This search sought the biaxial strain in the (001) plane giving SnO (P4/nmm) a minimum optical phonon frequency of 111.04 cm⁻¹, within 0.70 cm⁻¹. All runs used PBE+D3(BJ) with VASP. Runs were possible only at -3, -1.5, 0, +1.5 and +3 %.

Run 1 was made at +1.5 % and gave 108.02 cm⁻¹.

One run below the target left the direction open, so the next was made at +3 %. It gave 104.17 cm⁻¹.

The last two results, joined by a straight line, pointed to about +0.3 %. The nearest setting was 0 %, which gave 111.04 cm⁻¹.

This was within the tolerance, and the search for 111.04 cm⁻¹ ended after three runs.